Goal for Bi4AsTe4I (C2/m): find the biaxial strain in the (100) plane that gives a volume per atom of 34.241 Å³, to within 0.050 Å³. Runs are done in CP2K 2026.2 at the PBE+D3 level. The available settings are 0, +1, +2 and +3 %, and no others can be run.

Starting at +3 %, the calculation gives 34.897 Å³. Stretching a crystal usually gives it more volume. With the value too high, that points to +2 % as the next setting. Result: 34.652 Å³. A straight line through the last two runs reaches the target at about +0.3 %. The nearest available setting is 0 %, which gives 34.146 Å³. With the target bracketed by 0 % and +2 %, +1 % is tried and gives 34.401 Å³. Neither 0 % nor +1 % comes within the tolerance, though 34.241 Å³ lies between their results and no setting lies between them. Nearest: 0 %, with 34.146 Å³. Drawing a straight line between the results gives about +0.4 %.